## The band gap of CsPt2Se3 (R-3m) as a function of pressure: search for the target value

The pressure at which the band gap of CsPt2Se3 (R-3m) reaches 1.51 eV within 0.01 eV is sought. It is determined by HSE06@PBE calculations with GPAW 26.7.0. The crystal structures were relaxed with PBE before these calculations. The settings available for runs are limited to 0, 2, 4 and 6 GPa.

The calculation at 0 GPa yields 1.71 eV.

With the end of the range already tried and found too high, the remaining settings all lay on one side. Of these, 4 GPa was chosen next. It gave 1.59 eV.

A linear estimate from the last two runs puts the target near 6.7 GPa. At 6 GPa, the closest setting available, 1.51 eV is obtained.

With this, 1.51 eV is matched within the tolerance after three runs, and the search is closed.